The question is at which pressure the lattice parameter a of LaAgO2 (P6_3/mmc) reaches 3.70 Å, within 0.02 Å. I answered it with BLYP calculations in the unnamed code. We can only run at 0, 5, 10 and 20 GPa, which means the closest match among those is the best we can report.

I started at 0 GPa and got 3.89 Å. The value so far is too high. Since pressure usually shortens the lattice parameters, the next setting to try is 5 GPa, which gave 3.81 Å.

A straight line through the last two runs hits the target at about 11.9 GPa. The nearest setting available is 10 GPa, which gives 3.74 Å. Right direction, not enough distance. Going further to 20 GPa gives 3.64 Å. So the search ends without a match. The results for 10 GPa and 20 GPa bracket 3.70 Å, but both are outside the tolerance. The nearest is 10 GPa at 3.74 Å, and a linear interpolation suggests the target would be reached at about 14.0 GPa.

Below is the full list of runs, in the same order as they were carried out.

| pressure (GPa) | a (Å) |
|---|---|
| 0 | 3.89 |
| 5 | 3.81 |
| 10 | 3.74 |
| 20 | 3.64 |